We sought which of 12 crystals that contain nitrogen has an effective hole mass of 0.18 mₑ, within 0.02 mₑ, calculating the effective hole mass one candidate at a time with PBEsol in the unnamed plane-wave code.

Table entries below give the minimum direct gap of each candidate as known from earlier calculations.

| candidate | minimum direct gap (eV) |
|---|---|
| GaAl3N4 (Pm) | 3.48 |
| Y3ScAl4In4N12 (P3m1) | 1.69 |
| NaScZn4N4 (P2/m) | 0.86 |
| AgPN2 (I-42d) | 2.64 |
| Y3Ga2InN6 (P3m1) | 0.93 |
| Sc3Al2N5 (Immm) | 1.04 |
| Mg2TaN3 (C2/m) | 1.47 |
| YSc3InN5 (Imm2) | 0.61 |
| AlGa3In2N6 (P31m) | 1.23 |
| Ga2InN3 (I-4m2) | 0.65 |
| AlIn3N4 (Pm) | 0.37 |
| Sc3GaInN5 (R3m) | 1.69 |

Among crystals that contain nitrogen, a larger minimum direct gap has mostly gone with a larger effective hole mass in earlier results, and the choice of candidates is guided by this.

1. Calculated first, GaAl3N4 has an effective hole mass of 0.66 mₑ.
2. The value lies above the target, and the next candidate, Y3ScAl4In4N12, has a smaller minimum direct gap of 1.69 eV. It yields 0.71 mₑ.
3. The result for Y3ScAl4In4N12 runs counter to the rule of thumb and lies further from the target, so the minimum direct gap does not settle the matter by itself. With the result above the target, we turned to YSc3InN5, whose minimum direct gap of 0.61 eV is smaller, and found 0.46 mₑ.
4. As the result is too high, AlIn3N4 was taken next because of its smaller minimum direct gap, 0.37 eV, and it gives 0.17 mₑ.

Since this lies within the tolerance, this crystal is the one that was looked for, and four runs were needed in all.